**Finding the pressure at which TaCrC2 (P-6m2) reaches a target Fermi velocity**

The aim of this search is to find the pressure at which the Fermi velocity of TaCrC2 (P-6m2) reaches 3.59 ×10⁵ m/s, within 0.01 ×10⁵ m/s. Each setting is checked by a calculation with PBE in Quantum ESPRESSO. No runs can be made between the listed settings, which are 0, 5, 10 and 20 GPa.

The search begins at 0 GPa, where the calculation gives 3.52 ×10⁵ m/s. With the starting setting at the edge of what is available and its result below the target, the search can only proceed in one direction. It moves to 5 GPa, where the calculation returns 3.59 ×10⁵ m/s. Since the result falls inside the tolerance, the search is complete after two runs.